# Search over pressure for a chosen change in volume per atom of YAgSeO (R3m)

I want the pressure at which YAgSeO (R3m) has a change in volume per atom of -11.127 %, to within 0.400 %. The runs are PBEsol calculations in VASP 6.6.1. My calculations are restricted to 4, 8, 12 and 16 GPa, so the answer has to come from those runs.

Run 1, at 4 GPa, gives -4.857 %. Result of the first run too high, and that run used the extreme setting at its end of the range. So I can only move one way. 12 GPa gives -11.313 %. That is within the tolerance, so I stop here after two runs. For exactly -11.127 %, interpolation between the runs gives a setting of about 11.77 GPa.